Which crystal, of 12 crystals that contain bismuth, reaches a Fermi velocity of 3.95 ×10⁵ m/s, within 0.20 ×10⁵ m/s? Candidates are calculated singly with PBE in GPAW 26.7.0.

The table lists the mean nearest-neighbour distance of each candidate, taken from earlier calculations.

```
candidate         mean nearest-neighbour distance (Å)
ZnSiBi2 (P3m1)                                   2.71
ZnHgBiBr (P3m1)                                  2.74
MnBi (NiAs type)                                 2.87
CdGeBiN (P3m1)                                   2.21
Mg2Bi (I4/mmm)                                   3.25
VMnBi2 (P-3m1)                                   2.85
NiCuAgBi (F-43m)                                 2.82
InBi (NiAs type)                                 3.17
LuYBiP (R3m)                                     2.89
HgGeBiSb (R3m)                                   2.80
LuYBiSb (R3m)                                    3.08
Hg2BiCl (R3m)                                    2.89
```

Earlier results for crystals that contain bismuth suggest that a larger mean nearest-neighbour distance usually comes with a higher Fermi velocity. The search uses this.

For HgGeBiSb, the first candidate, the Fermi velocity comes out as 4.31 ×10⁵ m/s. The result exceeds the target, so a crystal with a smaller mean nearest-neighbour distance follows. ZnSiBi2, with 2.71 Å, gives 4.05 ×10⁵ m/s. This is the crystal that was looked for, so the search ends.